Finding, among films that contain oxygen, a crystal that meets a required ionisation energy

The task is to find one of 13 films that contain oxygen whose ionisation energy is 5.7 eV, within 0.1 eV. The ionisation energy is obtained from calculations with PBE0@PBE in GPAW 26.7.0, made for a single candidate at a time. The geometries on which these values rest were obtained earlier by relaxation with PBE. Previous calculations have already established the band gap of the candidates, and these values are listed here.

| candidate | crystal structure | film | band gap (eV) |
|---|---|---|---|
| Si2P2O(010) | Cmc2_1 | 9.5 Å | 2.514 |
| In2O3(0001) | R-3c | 7.4 Å | 3.557 |
| MgZnO2(11-20) | R-3m | 4.6 Å | 2.598 |
| Li3Zn2SbO6(010) | C2/m | 4.6 Å | 4.513 |
| TaAlO4(010) | Pbcn | 17.1 Å | 5.873 |
| MgBe3O4(010) | Cm | 5.7 Å | 6.483 |
| ZrSnO4(001) | I4_1/amd | 3.4 Å | 2.326 |
| CsNa2BO3(100) | – | 9 Å, O at the surface | 4.070 |
| Mg3Zn2O5(001) | Immm | 15.1 Å | 3.613 |
| Cs3Na6B3S2O7(100) | – | 9 Å, S at the surface | 3.617 |
| Ga2O3(0001) | R-3c | 6.8 Å | 5.232 |
| BAsO4(100) | I-4 | 6.9 Å | 6.270 |
| ZrO2(100) | P4_2/nmc | 3.6 Å | 6.186 |

Previous calculations on films that contain oxygen indicate that the ionisation energy is mostly higher where the band gap is larger. This relation, limited to films that contain oxygen, is used to choose the next candidate.

1. A first calculation, for MgBe3O4(010), gives 7.8 eV.
2. As the last result is too high, we move to CsNa2BO3(100), whose band gap is smaller at 4.070 eV, and obtain 5.7 eV.

That agrees with 5.7 eV within the tolerance, so this crystal is the one we were looking for.